**Selection among crystals of space group R-3m by volume per atom**

The aim is to identify, among 9 crystals of space group R-3m, a crystal whose volume per atom is 31.951 Å³ within 0.800 Å³. Candidates are calculated sequentially with PBE, using SIESTA. For each candidate, the mean atomic mass is known in advance. The values are as follows.

```
candidate	mean atomic mass (u)
NaLuSe2	89
Rb3Au3Sb2	136
ZrTiN2	42
RbKH2	32
MnCdS2	58
Na3Au3Sb2	113
Hf4MoN5	88
Zn4GaInOs2	103
Ta2NbW2C5	88
```

Among crystals of space group R-3m, a higher mean atomic mass has in earlier results mostly gone with a larger volume per atom, and the choice is made accordingly.

The first candidate is MnCdS2, with a calculated volume per atom of 18.986 Å³.

With the value too low, the next choice is Na3Au3Sb2, whose mean atomic mass of 113 u is higher. The calculation gives 25.721 Å³.

The result is too low. The next candidate therefore has a higher mean atomic mass: Rb3Au3Sb2, at 136 u, which gives 34.206 Å³.

The search concludes with no crystal identified. By the guiding rule and the values obtained in three runs, the mean atomic mass of the wanted crystal should lie between 113 u and 136 u. Among the candidates not yet tried, none has a mean atomic mass in that range. Of the results, Rb3Au3Sb2 came closest, at 34.206 Å³.